Which of 11 crystals that contain titanium has a mean nearest-neighbour distance of 2.23 Å, within 0.03 Å? We calculate the mean nearest-neighbour distance for one candidate at a time with vdW-DF2 in SIESTA. For every candidate we already know the mean atomic mass, given in the following table.

| candidate | structure | mean atomic mass (u) |
|---|---|---|
| Ba3Ti2SnO9 | Pmm2 | 51.4 |
| HfTi2GeO8 | Cm | 39.6 |
| Ti2CN | R-3m | 30.4 |
| Hf3TiO8 | C2/m | 59.3 |
| Zr2HfTiSi4 | Pm | 65.1 |
| TiPbBr6 | R3 | 91.8 |
| TiSi3O8 | C2/m | 21.7 |
| BaSrHfTiO6 | Pmm2 | 54.7 |
| ZrTiPb2O6 | Cm | 64.9 |
| Ti8O13 | R-3 | 28.1 |
| TiIrO4 | I-4m2 | 50.7 |

For crystals that contain titanium, earlier results suggest that the mean nearest-neighbour distance is mostly larger where the mean atomic mass is higher. We let this guide the search. We start with Hf3TiO8, which gives 2.06 Å. The result is below the target, so we pick a crystal with a higher mean atomic mass. Zr2HfTiSi4, at 65.1 u, gives 2.62 Å. A straight line through the last two results puts the target at a mean atomic mass of about 61.1 u. Of the candidates left, ZrTiPb2O6 comes nearest (64.9 u), and it gives 2.07 Å. After three runs, the search stops without finding the crystal. The rule behind the search places its mean atomic mass between 64.9 u and 65.1 u, and no candidate left untried has a value there. The nearest we came was ZrTiPb2O6, with 2.07 Å.